For Y2C (R-3m), the task is to find the pressure at which the c-axis phonon-limited resistivity at 300 K comes to 80.31 μΩ cm, give or take 1.00 μΩ cm. The runs were done with PBEsol in the unnamed plane-wave code. Since the calculations can only be done at 0, 1.5, 3, 4.5 and 6 GPa, the question really comes down to which of these settings gets closest.

Starting at 0 GPa, the value is 104.90 μΩ cm.

Starting at an extreme setting has a useful consequence here: the value was too high, so every remaining candidate lies on the same side. The next run used 3 GPa and returned 86.80 μΩ cm.

Drawing a straight line through the last two results puts the target at roughly 4.1 GPa. The closest setting I could use is 4.5 GPa, and it gives 80.30 μΩ cm.

This is close enough to the target of 80.31 μΩ cm, and the search ends after three runs.